### Screening crystals that contain tantalum for a given band gap

The aim is to find which of 12 crystals that contain tantalum has a band gap of 2.58 eV, within 0.20 eV. The band gap is calculated for one candidate at a time, with HSE06 in VASP. The geometries used here come from an earlier relaxation with PBEsol.

The following table lists the mean atomic mass, which is known for every candidate.

| candidate | structure | mean atomic mass (u) |
|---|---|---|
| Li2Ta2PbO7 | I4/mmm | 57.91 |
| SrTaNiAs2 | I-4m2 | 95.42 |
| TaWO4 | P-42_1m | 71.46 |
| TaAlO4 | P-4m2 | 45.32 |
| Ca2ScTaO6 | Pmm2 | 40.21 |
| Sr2TaGaO6 | P4/mbm | 52.19 |
| K2TaNbO6 | P4/mmm | 44.80 |
| TaZn2N3 | C2/m | 58.96 |
| TaBiTe4 | R-3m | 150.05 |
| Sr2TaGaO6 | P4/mcc | 52.19 |
| TaNb4P5 | P-6m2 | 70.74 |
| Ti4TaN5 | Immm | 44.25 |

For crystals that contain tantalum, earlier results link mean atomic mass and band gap. Those with a higher mean atomic mass mostly have a smaller band gap. This relation guides the choice.

The first candidate is Sr2TaGaO6 (P4/mcc). Its band gap comes out as 4.72 eV.

Since the result lies above the target, a crystal with a higher mean atomic mass is taken next: SrTaNiAs2, at 95.42 u, which gives 0.00 eV.

Line through the last two results: mean atomic mass ≈ 71.79 u. Nearest candidate left is TaWO4 at 71.46 u. It gives 0.00 eV.

Since the result is too low, Li2Ta2PbO7 is chosen next for its lower mean atomic mass of 57.91 u. It yields 3.55 eV.

A straight line through the last two results puts the target at a mean atomic mass of about 61.61 u. Of the crystals left, TaZn2N3 comes nearest (58.96 u) and gives 2.03 eV.

The search closes here without a result. The rule that guided it, applied to the values obtained, calls for a mean atomic mass from 57.91 u to 58.96 u. No untried candidate lies in that range. Of the crystals computed, TaZn2N3 came closest, with 2.03 eV.